Target mean nearest-neighbour distance for AlBSb2 (P-4m2): search over the share of Sb replaced by P

Calculations with PBEsol in VASP 6.6.1 are used to find at which share of Sb replaced by P the mean nearest-neighbour distance of AlBSb2 (P-4m2) comes to 2.218 Å, within 0.020 Å. The choice of setting is limited to 0, 25, 50, 75 and 100 %.

At 0 %, the first run gives 2.417 Å. The first run used a setting at one end of the range. Its result was too high. Only settings on one side remain, so the next run uses 50 %. It gives 2.187 Å. Next is 25 %, which lies between 0 % and 50 %, where the target is bracketed. It gives 2.231 Å. The target is met within the tolerance, and the search is complete. By interpolation, a value of exactly 2.218 Å corresponds to about 32.4 %.

All runs described above are listed here in order.

| share replaced (%) | mean nearest-neighbour distance (Å) |
|---|---|
| 0 | 2.417 |
| 50 | 2.187 |
| 25 | 2.231 |